Calculations with RPBE in GPAW 26.7.0 determine at which strain along [11-20] under uniaxial stress the minimum direct gap of WMoTe2Se2 (P3m1) reaches 1.14 eV within 0.01 eV. All crystal structures were relaxed beforehand with rev-vdW-DF2. The accessible settings are limited to -1.5, -0.75, 0, +0.75 and +1.5 %.

Starting at -1.5 %, the result is 1.17 eV. The first run used an extreme setting and gave a value above the target, so only settings on one side remain. The next is -0.75 %, which gives 1.14 eV. This meets the target within tolerance, which ends the search.